## Reaching a set volume per atom in LiNbO3 (P2_1/c) by varying the strain along [100] under uniaxial stress

Goal: find the strain along [100] under uniaxial stress at which LiNbO3 (P2_1/c) has a volume per atom of 11.904 Å³ (±0.007 Å³). All runs used PBEsol in the unnamed code. Runs are only available at -2.25, -1.5, -0.75 and 0 %.

First run at 0 %, result 11.954 Å³.

The value is too high, and since stretching a crystal usually gives it more volume, the next run uses −1.5 %. It gives 11.856 Å³.

A straight line through the last two runs reaches the target at about −0.77 %. The nearest available setting is −0.75 %, which gives 11.906 Å³.

That is close enough, so the search stops after three runs.